Task: find, among 11 sheets that contain tellurium, a crystal whose ionisation energy is 4.7 eV (tolerance 0.1 eV). Method: r2SCAN+rVV10, program: VASP, one candidate per run. Before these calculations, the structures were relaxed with PBE+D3(BJ).

The following table lists the band gap of each candidate, known from earlier calculations.

```
candidate	form	band gap (eV)
Hf2TeSe3	single layer	0.240
Bi2Sb2Te5Se	single layer	0.950
Sc2Te3	3 layers	0.536
Bi2Te2S	single layer	1.246
Sb2Te3	2 layers	0.503
Bi3SbTe6	single layer	1.193
MnBi2Te4	turned 180°, Te over Te	0.825
CrGeTe3	single layer	0.502
Bi2TeSe2	2 layers	0.973
GaTe	single layer	1.811
MnBiSbTe4	single layer	0.772
```

The choice is guided by earlier results for sheets that contain tellurium: in these, a larger band gap mostly comes with a higher ionisation energy.

First candidate: GaTe, with 5.6 eV.

To lower the result, MnBiSbTe4 is taken next, with a smaller band gap of 0.772 eV. It gives 4.7 eV.

The tolerance is met, and the search ends with this crystal.